The aim is to locate the biaxial strain in the (110) plane for which the strain normal to the plane of Al (fcc) comes to 1.08 % within 0.10 %, using MEAM in LAMMPS. Only -1, -0.5, +0.5 and +1 % are available as settings for the runs.

At +0.5 %, the first result is −0.48 %. At this point the result is too low. We know that a crystal that is stretched in a plane usually gets thinner across it, so the search moves to −0.5 %, and that run gives 0.51 %. Following a linear estimate based on the last two runs, the target lies near −1.08 %. The nearest available choice, −1 %, gives 1.05 %. This is close enough to the target of 1.08 %, and the search ends after three runs.